# The effective electron mass of crystals that contain aluminium: a targeted search

Calculations with rSCAN in VASP 6.6.1 are used to identify which of 15 crystals that contain aluminium has an effective electron mass of 0.28 mₑ, within 0.05 mₑ. The candidates are treated one at a time. The calculations were performed on structures relaxed beforehand with r2SCAN. Values of the band gap, known from earlier calculations, are tabulated below for all candidates.

```
candidate    structure  band gap (eV)
YScAlInN4           Cm           1.85
LaNb2AlO8           Cm           3.35
ScAl2InO6           R3           4.11
Al3Ga3Sb5As       P3m1           0.36
LuNb2AlO8           Cm           3.54
ZnAl2O4         spinel           4.76
AlGaIn6N8         P3m1           0.69
SrTiAl2O6          R32           2.08
Al2In3As3P2        R3m           1.04
Al2GaAg3Se6         C2           0.90
BaTiAl2O6       P4/mmm           0.56
Al3Ga3AsP5        P3m1           1.60
Al5GaP4N2           Cm           0.59
BaHfAl2O6       P4/mmm           2.50
YSc4AlN6            Cm           0.53
```

In earlier results for crystals that contain aluminium, the band gap and the effective electron mass mostly rise together: a larger band gap goes with a larger effective electron mass. This is used to select candidates.

The first crystal calculated is SrTiAl2O6, with the result 1.51 mₑ. With the value too high, Al3Ga3Sb5As is chosen next for its smaller band gap of 0.36 eV. Its result is 0.14 mₑ. A straight line through the last two results puts the target at a band gap of about 0.54 eV. YSc4AlN6 comes nearest among those left, at 0.53 eV. It gives 0.25 mₑ. Having reached the target after three runs, the search ends with this crystal.